Finding the biaxial strain in the (0001) plane that gives MgZn3O4 (P3m1) the wanted volume per atom

So here's the problem: for MgZn3O4 (P3m1), what biaxial strain in the (0001) plane gives a volume per atom of 11.53 Å³, to within 0.02 Å³? We'll work it out with LDA calculations in CP2K 2026.2. Runs exist for -2, -1, 0, +1 and +2 %. Those are the only settings we can pick from.

At 0 %, the first calculation comes out at 11.58 Å³. The current value is too high. It is known that stretching a crystal usually gives it more volume. Following that, the next setting is −1 %, with a result of 11.46 Å³. Neither −1 % nor 0 % gives a result within the tolerance of the goal, even though 11.53 Å³ lies between them and they are neighbours. The closer one is 0 %, which gives 11.58 Å³. Interpolating linearly between the two results, we would expect to reach the target at about −0.4 %.